For CdHgTeSe (Pmm2), the biaxial strain in the (010) plane is sought at which the mean nearest-neighbour distance equals 2.6941 Å to within 0.0010 Å. The mean nearest-neighbour distance is calculated with Stillinger-Weber using LAMMPS 22 Jul 2025. The accessible settings are limited to 0, +1, +2 and +3 %, and the answer is therefore confined to these values.

A first calculation was made at 0 %. It gave 2.6805 Å. The present result is too low, and because stretching a crystal usually moves its atoms apart, the appropriate side of the range is clear. The next run, at +1 %, returned 2.6875 Å. A straight line through the last two runs reaches the target at about +1.9 %. The nearest available setting, +2 %, gave 2.6939 Å. The target is thus met within the tolerance, and the search concludes.